Target minimum direct gap of ZrHf2S6 (C2/m): scan in biaxial strain in the (001) plane

Calculations with VASP at the optB88-vdW level are used to find the biaxial strain in the (001) plane at which ZrHf2S6 (C2/m) has a minimum direct gap of 0.80 eV ± 0.02 eV. The calculations use structures previously relaxed with PBE+D3(BJ). Calculations are available only at -4.5, -3, -1.5 and 0 %.

At 0 %, the first calculation yields 0.91 eV. The search started at an end of the setting range. That run gave a value above the target, so the remaining candidates all lie on one side of it. −3 % is next and gives 0.65 eV.

The last two runs, joined by a straight line, give an estimate of −1.3 %. At −1.5 %, the nearest setting available, the result is 0.79 eV. The result matches 0.80 eV within the tolerance. The search ends after three runs.